### Which of the crystals that contain tin has the wanted minimum direct gap

Which of 10 crystals that contain tin has a minimum direct gap of 1.990 eV, within 0.040 eV? The minimum direct gap is calculated for one candidate at a time. The calculations use PBEsol+D3 in GPAW.

For each candidate, the mean atomic mass is known in advance. It is shown below.

```
candidate	structure	mean atomic mass (u)
SnO2	CdI2 type	50
BaSnO3	cubic perovskite	61
CdSnO2	P4mm	66
BaCaSn2O6	P4/mmm	51
CaSn2PbO6	P4/mmm	58
SnSeS	P3m1	77
SnSe2	CdI2 type	92
SnO2	rutile	50
SnC	zinc blende	65
SrCaSn2O6	P4/mmm	46
```

For crystals that contain tin, earlier results link two properties. When the mean atomic mass is higher, the minimum direct gap is mostly smaller. The search follows this trend. The first calculation is for BaCaSn2O6. It gives a minimum direct gap of 1.509 eV. Too low. The next candidate needs a lower mean atomic mass. That is SnO2 (CdI2 type), at 50 u. Its result is 1.984 eV. SnO2 (CdI2 type) gives 1.984 eV. This meets the target of 1.990 eV. The search took two runs.